# Finding a crystal with a given mean nearest-neighbour distance among crystals of three elements

Calculations with PBE, run in VASP, are used here to find which of 13 crystals of three elements has a mean nearest-neighbour distance of 2.33 Å, within a tolerance of 0.03 Å, testing one candidate at a time.

We already know the mean atomic mass of all candidates. The table lists it.

```json
[
  {"candidate": "BaYO3 (Imma)", "mean atomic mass (u)": 54.8},
  {"candidate": "CoIr2Si6 (I4/mmm)", "mean atomic mass (u)": 68.0},
  {"candidate": "MgTi11Si8 (P4/m)", "mean atomic mass (u)": 38.8},
  {"candidate": "Al4As3N (R3m)", "mean atomic mass (u)": 43.3},
  {"candidate": "CrMoC2 (P-3m1)", "mean atomic mass (u)": 43.0},
  {"candidate": "ScNbB4 (Pmmm)", "mean atomic mass (u)": 30.2},
  {"candidate": "YSc2F9 (P-3m1)", "mean atomic mass (u)": 29.2},
  {"candidate": "LaCu2Si2 (I4/mmm)", "mean atomic mass (u)": 64.4},
  {"candidate": "HfSi2N4 (Pm)", "mean atomic mass (u)": 41.5},
  {"candidate": "Sr2PbO4 (Pbam)", "mean atomic mass (u)": 63.8},
  {"candidate": "Ga2AuPb2 (Aea2)", "mean atomic mass (u)": 150.2},
  {"candidate": "TaCrO4 (Cmcm)", "mean atomic mass (u)": 49.5},
  {"candidate": "Al3NiRu (I4mm)", "mean atomic mass (u)": 48.1}
]
```

The choice of candidates is guided by what earlier results show for crystals of three elements: a higher mean atomic mass usually comes with a larger mean nearest-neighbour distance.

1. Starting with CrMoC2, we find a mean nearest-neighbour distance of 2.10 Å.
2. The result is below the target. Turning to a crystal with a higher mean atomic mass, we pick LaCu2Si2 (64.4 u) and get 2.59 Å.
3. Joining the last two results with a straight line points to a mean atomic mass near 53.0 u. The closest remaining candidate is BaYO3, at 54.8 u, which yields 2.33 Å.

This result is within the tolerance, and so this crystal is the answer to the search.